The aim is to identify, among 11 crystals with the rock-salt structure, one whose lattice parameter a equals 4.060 Å within 0.100 Å. Each candidate is calculated separately in VASP using PBE. Each candidate is listed below with its previously known mean atomic mass.

| candidate | mean atomic mass (u) |
|---|---|
| CuAu | 130.3 |
| BeTe | 68.3 |
| NdSb | 133.0 |
| CsAs | 103.9 |
| LiH | 4.0 |
| LaH | 70.0 |
| HgS | 116.3 |
| SbC | 66.9 |
| BO | 13.4 |
| TeF | 73.3 |
| InP | 72.9 |

Among crystals with the rock-salt structure, earlier results indicate that a higher mean atomic mass mostly goes with a larger lattice parameter a. The choice of candidates follows this trend.

InP is taken as the starting candidate, and its lattice parameter a is found to be 5.544 Å. That is too high, so the next candidate has a lower mean atomic mass: LiH, at 4.0 u. It gives 4.003 Å. The result is within the tolerance, and the search ends with this crystal.